The question is which strain along [010] under uniaxial stress brings the minimum direct gap of GeSnTeS (Cm) to 0.701 eV, within 0.004 eV. Calculations with mBJ in VASP answer it. The crystal structures were relaxed beforehand with PBE. The available settings are limited to -3, -2, -1 and 0 %.

Run 1 at 0 % yields 0.756 eV. Run one sat at the edge of the available settings and came out too high. With one side left to search, -1 % is next. Result: 0.730 eV.

A straight line through the last two runs reaches the target at about -2.1 %. The nearest available setting, -2 %, gives 0.700 eV. This meets the target of 0.701 eV within tolerance, so no further runs are needed.